To find the biaxial strain in the (001) plane for which the volume per atom of TaWC2 (P4/mmm) equals 10.63 Å³ within 0.04 Å³, we run a series of r2SCAN calculations in VASP 6.6.1. The choice is restricted to the settings -1.2, 0, +1.2 and +2.4 %, since runs are possible at these values only.

The first run, at 0 %, gives 10.75 Å³. So far the value is too high. Since stretching a crystal usually gives it more volume, the next run moves to the side that this points to, with -1.2 %, and gives 10.55 Å³. Settings -1.2 % and 0 % are neighbours, and the target of 10.63 Å³ lies between their results. Both are outside the tolerance, so the search ends here without success. Of the two, -1.2 % is closer, at 10.55 Å³. Joining the two results with a straight line suggests the target would be reached at about -0.7 %.